**Finding the strain along [010] under uniaxial stress at which TaNbO5 (C2/m) reaches a target uniaxial stress**

This section determines which strain along [010] under uniaxial stress brings the uniaxial stress of TaNbO5 (C2/m) to -7.8 GPa within 1.0 GPa, using PET-OMat-S in UPET. Calculations are available only at -2, -1, +1 and +2 %.

The first run, at +1 %, gives 6.1 GPa.

So far the value is too high. It is known that more stretching needs more tensile stress. The next run accordingly used -2 % and obtained -7.5 GPa. This meets the target -7.8 GPa within the tolerance, and no further run is needed.